The task is to find the biaxial strain in the (0001) plane at which Hf5NbN6 (P-3m1) has a density of 13.136 g/cm³, within 0.010 g/cm³. The runs use PET-OMAD-S in UPET 0.3.1. Results can be obtained for -1, -0.5, 0, +0.5 and +1 %, and for no other settings.

Starting at 0 %, the result is 13.179 g/cm³. Here the value is too high. It is known that stretching a crystal usually lowers its density, so +1 % is chosen next. The run gives 13.038 g/cm³. By a linear estimate from the last two runs, the target lies near +0.30 %. The closest setting available, +0.5 %, gives 13.105 g/cm³. Conclusion: no setting meets the target. 0 % and +0.5 % are neighbours, and the target of 13.136 g/cm³ falls between their results without either coming within the tolerance. Closest is +0.5 % at 13.105 g/cm³, and linear interpolation puts the target near +0.29 %.